Setting the strain along [100] under uniaxial stress to reach a chosen mean nearest-neighbour distance in Cd2SeS (P-4m2)

The task is to set the strain along [100] under uniaxial stress so that the mean nearest-neighbour distance of Cd2SeS (P-4m2) is 2.6009 Å, give or take 0.0005 Å. We use PBE calculations in GPAW. The runs are limited to -2, -1, 0, +1 and +2 %.

We start at 0 %. The result is 2.5991 Å. The result was too low, so the setting had to change. From physics, stretching a crystal usually moves its atoms apart. This points to +2 %, which gave 2.6031 Å.

Fitting a straight line to the last two runs, we expect the target at about +0.9 %. We run at +1 %, as close as we can get. The result is 2.6012 Å. So the target of 2.6009 Å is met within the tolerance. It took three runs.